## The biaxial strain in the (0001) plane at which GaBiO3 (R3c) reaches a chosen band gap

Using GLLB-SC in GPAW 26.7.0, we calculate the band gap of GaBiO3 (R3c) at several values of the biaxial strain in the (0001) plane until it reaches 5.08 eV, within 0.01 eV. The geometries were taken from an earlier relaxation with PBEsol, a method different from the one used here. Here the available settings are -2.25, -1.5, -0.75 and 0 %, and results exist for no others.

The first run, at -0.75 %, gives 5.16 eV. That lies above the target. To learn which way to move, we add a run at 0 %, which gives 5.08 eV. Since this lies within the tolerance of the target value, we stop here, having made two runs in total.